From a pool of 12 crystals that contain aluminium, one candidate at a time is calculated with r2SCAN+rVV10 in the unnamed plane-wave code, with the goal of finding a Drude plasma energy of 5.96 eV to within 0.10 eV. The table below gives the Fermi velocity of each candidate, taken from previous calculations.

```
candidate,mean Fermi velocity (×10⁵ m/s)
AlCuRh2 (P4/mmm),2.9
TiAlCuIr (F-43m),3.0
AlPd (CsCl type),10.5
Al2NiRu (Heusler),4.5
Al2CoRu (Heusler),5.9
NbAlRh2 (P4/mmm),6.1
TiAlCuPt (F-43m),2.7
AlNi2Cu (P4/mmm),4.7
AlCuPt2 (P4/mmm),6.6
TiAlCuRh (F-43m),3.1
Al2RhRu (Heusler),9.0
TiAlNiCu (F-43m),3.3
```

Earlier results for crystals that contain aluminium indicate that those with a higher Fermi velocity mostly also have a higher Drude plasma energy, and this trend guides the choice of candidates.

The initial calculation, for TiAlCuRh, returns a Drude plasma energy of 3.92 eV. Since the result lies below the target, the next candidate should have a higher Fermi velocity. The choice is NbAlRh2 (6.1 ×10⁵ m/s), giving 6.41 eV. From a linear estimate through the last two points, the target should lie at a Fermi velocity of approximately 5.6 ×10⁵ m/s. We therefore calculate Al2CoRu (5.9 ×10⁵ m/s), the nearest remaining candidate, obtaining 5.97 eV. Al2CoRu meets the target with 5.97 eV, after three runs.